Screening films that contain indium for a crystal with a given electron affinity

The task is to pick, from 9 films that contain indium, a crystal with an electron affinity of 3.69 eV within 0.03 eV. We calculate the electron affinity with r2SCAN in VASP, one candidate at a time.

For each candidate the band gap is already known from earlier calculations. These values are collected below.

<table>
<tr><th>candidate</th><th>crystal structure</th><th>film</th><th>band gap (eV)</th></tr>
<tr><td>ScInO3(11-20)</td><td>P3m1</td><td>6.7 Å</td><td>2.4</td></tr>
<tr><td>GaInBiAs(11-20)</td><td>R3m</td><td>13.2 Å</td><td>0.5</td></tr>
<tr><td>AlIn2P3(010)</td><td>Cc</td><td>10.5 Å</td><td>1.9</td></tr>
<tr><td>Al3InN4(010)</td><td>Cm</td><td>4.8 Å</td><td>1.5</td></tr>
<tr><td>In3AsP2(11-20)</td><td>P3m1</td><td>6.4 Å</td><td>0.9</td></tr>
<tr><td>In5Sb2As3(100)</td><td>I-4m2</td><td>6.7 Å</td><td>0.4</td></tr>
<tr><td>GaIn4P5(11-20)</td><td>R3m</td><td>4.1 Å</td><td>2.1</td></tr>
<tr><td>InAlSb2(11-20)</td><td>R3m</td><td>4.5 Å</td><td>1.5</td></tr>
<tr><td>GaIn2Sb3(100)</td><td>Imm2</td><td>6.8 Å</td><td>0.4</td></tr>
</table>

The choice is guided by a trend seen in earlier results for films that contain indium: a larger band gap mostly comes with a smaller electron affinity.

The first candidate is GaIn2Sb3(100), and its electron affinity comes out as 4.40 eV. The result is too high. Following the rule of thumb, we pick Al3InN4(010), which has a larger band gap of 1.5 eV, and obtain 3.89 eV. Joining the two most recent results by a straight line, the target should lie at a band gap of roughly 1.9 eV. We therefore try AlIn2P3(010) (1.9 eV) and obtain 3.68 eV. The result agrees with 3.69 eV within the tolerance, so this is the crystal that was sought.